### Searching crystals that contain iron for a wanted density

The task is to find, among 9 crystals that contain iron, one with a density of 4.8 g/cm³ within 0.2 g/cm³. Each candidate is calculated in turn with PBE in VASP.

The mean atomic mass of each candidate is already known:

| candidate | structure | mean atomic mass (u) |
|---|---|---|
| K2FeCuH6 | P4/mmm | 20 |
| Fe5Co3 | Cmmm | 57 |
| Fe2PdPtB2 | Fmm2 | 72 |
| FeCoPd2 | P4/mmm | 82 |
| MnFeNi | Fmm2 | 56 |
| FeCoSi4 | R-3m | 38 |
| TaFeO4 | P2_1/c | 50 |
| MnFeCo2 | P2/m | 57 |
| FeNi7Pt6 | P4/mmm | 117 |

Earlier results for crystals that contain iron show that those with a higher mean atomic mass mostly have a higher density. This guides the choice of the next candidate.

Candidate one, MnFeCo2, has a density of 8.2 g/cm³. Too high. Next is K2FeCuH6, chosen for its lower mean atomic mass of 20 u, and it gives 3.0 g/cm³. Next comes FeCoSi4, whose mean atomic mass of 38 u is nearest to 33 u, where a straight line through the last two results reaches the target. It gives 4.9 g/cm³. Match found. The search is complete after three runs.